Finding the strain along [001] under uniaxial stress at which Cd5TeSe2S2 (I-4m2) has the desired band gap

The aim is to find the strain along [001] under uniaxial stress at which the band gap of Cd5TeSe2S2 (I-4m2) comes to 0.506 eV, within 0.006 eV. Calculations with PBEsol in the unnamed plane-wave code are used for this. The runs are restricted to the settings -4.5, -3, -1.5 and 0 %. Intermediate values cannot be computed.

The search begins at 0 %, with a result of 0.419 eV.

The first value, obtained at the extreme setting, falls short of the target. Only one side is left open, and the next run, with -3 %, gives 0.505 eV.

This value meets the tolerance, and no further runs are needed.